## Finding the biaxial strain in the (100) plane that gives BiSb3Te5Se (Cm) a target mean nearest-neighbour distance

The task is to find the biaxial strain in the (100) plane at which BiSb3Te5Se (Cm) has a mean nearest-neighbour distance of 3.0229 Å, to within 0.0020 Å. The calculations use PBE+D3 in CP2K 2026.2. The available settings are -4.5, -3, -1.5 and 0 %, and no others can be used for a run.

The starting run at 0 % comes out at 3.0384 Å. So far the result is too high. We know that stretching a crystal usually moves its atoms apart, and this tells us which side to move to. The next setting is −1.5 %, and it gives 3.0239 Å. This matches the target of 3.0229 Å within the tolerance, so the search stops after two runs.